Using PBE in CP2K 2026.2, we look for the shear strain between [100] and [010] at which MoSiGe (Cmcm) reaches a mean nearest-neighbour distance of 2.6422 Å, allowing 0.0005 Å either way. Runs can only be done at the following settings: 0, +1.12, +2.25 and +3.38 %.

Starting at 0 %, we get 2.6459 Å. With the first run at one end of the range and its value too high, the remaining choices all lie on one side. Running +1.12 % gives 2.6458 Å. We are closer but not yet there, so the next run goes further, to +2.25 %. It gives 2.6422 Å. This is close enough to the target of 2.6422 Å, which ends the search after three runs.